We search 12 crystals of space group R-3m that contain nitrogen for a density of 7.206 g/cm³, within 0.200 g/cm³, with one MACE-MPA-0 calculation in MACE per candidate.

Known values of mean atomic mass for the candidates are given below.

```
candidate  mean atomic mass (u)
ZnGeN2                       42
Hf3Ti2N5                     70
ZnSnN2                       53
LaZrN2                       65
Hf3V2N5                      71
BaZrN2                       64
Sc4Al3N7                     26
NbCrN2                       43
Ti4AlN5                      29
ZnSiN2                       30
TaNb4N5                      62
Hf3TiN4                      80
```

The choice uses the trend found earlier for crystals of space group R-3m that contain nitrogen: a higher mean atomic mass mostly comes with a higher density. For the first candidate, BaZrN2, the density is 6.602 g/cm³. Too low. The next candidate has a higher mean atomic mass: Hf3Ti2N5, at 70 u, gives 10.696 g/cm³. The straight line through the last two results reaches the target near a mean atomic mass of 65 u. The nearest candidate left is LaZrN2 (65 u), with 7.285 g/cm³. The search therefore ends here, with this crystal as the one sought.